The ionisation energy of films that contain sulfur and the search for a target value

Among 10 films that contain sulfur, the aim was to find one with an ionisation energy of 5.97 eV, within 0.05 eV. Each candidate was calculated separately with PBEsol in Quantum ESPRESSO.

From earlier calculations, the mean nearest-neighbour distance of every candidate was already known. These values are listed below.

| candidate | crystal structure | film | mean nearest-neighbour distance (Å) |
|---|---|---|---|
| Hg3SeS2(100) | I-4m2 | 8.4 Å | 2.502 |
| SnS(010) | Pnma | 6.0 Å | 2.502 |
| Ca3SeS2(11-20) | P-6m2 | 4.0 Å | 2.652 |
| ZnCd2SeS2(100) | Imm2 | 8.1 Å | 2.373 |
| Pb3Se2S(100) | Immm | 8.5 Å | 2.778 |
| CdPb3S4(11-20) | R-3m | 10.2 Å | 2.658 |
| La2S2O(010) | Pnma | 8.1 Å | 2.488 |
| CdPbS2(11-20) | R-3m | 6.0 Å | 2.591 |
| ZnS(10-10) | wurtzite | 6.6 Å | 2.242 |
| Ge5Te2Se2S(11-20) | R3m | 4.0 Å | 2.570 |

The choice was guided by earlier results for films that contain sulfur, in which a larger mean nearest-neighbour distance was mostly found together with a lower ionisation energy.

The first calculation was for SnS(010), and the result was 4.94 eV. The value was too low. The next candidate therefore had a smaller mean nearest-neighbour distance: ZnS(10-10), with 2.242 Å, which gave 5.97 eV. Since this was close enough to 5.97 eV, this crystal was the one looked for and the search ended after two runs.